**Which of the point defects in crystals that contain nitrogen has the wanted substitution energy**

Find which of 11 point defects in crystals that contain nitrogen has a substitution energy within 0.20 eV of 6.48 eV. Each candidate is calculated in turn, using PBEsol in VASP. The candidates and their changes in volume per atom, as found in earlier calculations, are given in the table.

| candidate | crystal structure | defect | change in volume (%) |
|---|---|---|---|
| HfTi3N2 | Amm2 | O-doped, cell of 24 atoms | -0.07 |
| Al2Ga3N5 | Cm | Sn-doped, cell of 30 atoms | 3.61 |
| GaB2N3 | Imm2 | C-doped, cell of 30 atoms | 0.76 |
| TaWN2 | P-6m2 | C-doped, cell of 36 atoms | 0.16 |
| AlIn3PN3 | P3m1 | Pb-doped, cell of 32 atoms | 1.46 |
| B4PN3 | Cm | C-doped, cell of 40 atoms | 1.00 |
| Ta3WN4 | P-6m2 | Bi-doped, cell of 32 atoms | 2.93 |
| Al2In2PN3 | Pmm2 | Zn-doped, cell of 32 atoms | -0.10 |
| Nb3CN2 | P-6m2 | W-doped, cell of 24 atoms | -0.68 |
| TiCrN2 | P4/mmm | Mn-doped, cell of 32 atoms | -0.09 |
| Nb4Al2CN | P-3m1 | Ti-doped, cell of 32 atoms | -0.49 |

We are guided by earlier results for point defects in crystals that contain nitrogen: where the change in volume per atom is larger, the substitution energy is mostly higher as well.

We begin with Zn-doped Al2In2PN3, which gives 1.26 eV. The value is too low. Moving to a larger change in volume per atom, Bi-doped Ta3WN4 (2.93 %) gives 6.59 eV. We have found the crystal matching 6.48 eV, after two runs.